In this example we had 10 crystals that contain palladium and wanted to find one with a mean nearest-neighbour distance of 2.451 Å, within 0.009 Å. We calculated the mean nearest-neighbour distance with SevenNet-0 in SevenNet 0.13.0, one candidate at a time.

The mean atomic mass of each candidate was known beforehand and is listed below.

```json
[
  {"candidate": "Co3Ni2Pd5 (P3m1)", "mean atomic mass (u)": 82.6},
  {"candidate": "Pd2Si (antifluorite)", "mean atomic mass (u)": 80.3},
  {"candidate": "CoPd (CsCl type)", "mean atomic mass (u)": 82.7},
  {"candidate": "MnFePd (P3m1)", "mean atomic mass (u)": 72.4},
  {"candidate": "NiCuPdSn (Pmmm)", "mean atomic mass (u)": 86.8},
  {"candidate": "TiPd (CsCl type)", "mean atomic mass (u)": 77.1},
  {"candidate": "Ni2Pd2SiGe3 (Pm)", "mean atomic mass (u)": 72.0},
  {"candidate": "Zr3Ni2PdSi3 (P3m1)", "mean atomic mass (u)": 64.6},
  {"candidate": "PdSnS2 (Imma)", "mean atomic mass (u)": 72.3},
  {"candidate": "Co2Ni2PdPt3 (Pmm2)", "mean atomic mass (u)": 115.9}
]
```

We used a trend seen in earlier results for crystals that contain palladium: those with a higher mean atomic mass mostly had a larger mean nearest-neighbour distance. This guided which candidate we picked.

We started with Co3Ni2Pd5. Its mean nearest-neighbour distance was 2.556 Å. Too high. We moved to a crystal with a lower mean atomic mass and chose Ni2Pd2SiGe3, at 72.0 u. Its result was 2.388 Å. The last two results defined a straight line, which met the target at a mean atomic mass of about 76.0 u. We chose TiPd (77.1 u) as the closest match and obtained 2.755 Å. From a linear estimate through the last two points, the target lay near a mean atomic mass of 72.9 u. The nearest candidate left was MnFePd, with 72.4 u. Its result was 2.499 Å. A straight line through the last two results put the target at a mean atomic mass of about 71.5 u. Of the candidates left, PdSnS2 came nearest (72.3 u), and it gave 2.451 Å. Since this matched the target of 2.451 Å closely enough, we had found the crystal we wanted.